## Crystals that contain aluminium: picking one by its maximum zone-centre phonon frequency without LO shift

We have 9 crystals that contain aluminium and want one whose maximum zone-centre phonon frequency without LO shift is 513 cm⁻¹, give or take 10 cm⁻¹. We calculate the maximum zone-centre phonon frequency without LO shift for one candidate after another with PET-MAD-S 1.6+D3(BJ) in UPET. Earlier calculations tell us the bulk modulus of all the candidates. Let us write them down.

| candidate | structure | bulk modulus (GPa) |
|---|---|---|
| Al2Ga2SbAs3 | Amm2 | 64.90 |
| Al4BSb5 | Imm2 | 60.16 |
| Al2AsP | R3m | 75.45 |
| YSc2Al2N5 | C2/m | 199.17 |
| Al2InSb3 | I-4m2 | 49.42 |
| Al2BAsP2 | I-4m2 | 96.96 |
| AlGa4P5 | I-4 | 81.70 |
| CaAlPO | P6_3mc | 85.14 |
| YSc2Al2N5 | R-3m | 208.29 |

Earlier results for crystals that contain aluminium show that those with a higher bulk modulus mostly have a higher maximum zone-centre phonon frequency without LO shift. We use that to pick which candidate to try.

1. We try YSc2Al2N5 (C2/m) first and find 697 cm⁻¹.
2. Too high. We move to a lower bulk modulus and take Al2BAsP2, whose bulk modulus is 96.96 GPa. It gives 653 cm⁻¹.
3. That lands too high. We choose Al4BSb5, which has a lower bulk modulus of 60.16 GPa, and get 508 cm⁻¹.

So this is the crystal we are looking for, and we stop after three runs.